Sought: the strain along [0001] under uniaxial stress at which ScTlMo2O8 (P-3m1) has a uniaxial stress of -0.5 GPa, within 0.1 GPa. Calculations with PBEsol in VASP. Of all settings, only -2.4, -1.2, +1.2 and +2.4 % can be used for runs.

At +1.2 %: 0.4 GPa. The value so far is too high. Since more stretching needs more tensile stress, the next setting is -2.4 %, which gives -0.9 GPa. A straight line through the last two results points to about -1.3 %. The nearest setting, -1.2 %, gives -0.4 GPa. The search is complete after three runs, as this result lies within tolerance.